Which of 14 crystals that contain copper has a transverse speed of sound of 1.21 km/s within 0.05 km/s? Candidates are calculated one after the other with PET-OMAD-S in UPET.

The following table lists the candidates with their mean atomic masses, which are known beforehand.

```
candidate	structure	mean atomic mass (u)
InCuTe2	C2/m	108
Mg4Cu4Sn3Sb	P-43m	69
AlGaCu2Se4	I-4	67
CuAg3Br4	Pm-3m	88
AlCuPt2	P4/mmm	120
TiAlCu	P3m1	46
Li2CuSb	P6_3/mmc	50
LiIn2CuS4	I-4	54
InCuAgSn	Pm	101
Cu3Pd	Cu3Au type	74
Cu3AsSe4	P-43m	73
Al2NiCu	Heusler	44
YIn2Cu3O6	C2/m	50
Cd8CuPt3	Pm-3m	129
```

Earlier results for crystals that contain copper show that those with a higher mean atomic mass mostly have a lower transverse speed of sound. This guides the choice of candidates. For YIn2Cu3O6, the first candidate, the calculated transverse speed of sound is 2.30 km/s. The result exceeds the target. The next candidate has a higher mean atomic mass: InCuAgSn (101 u), which gives 1.21 km/s. This crystal is the one sought, and the search ends.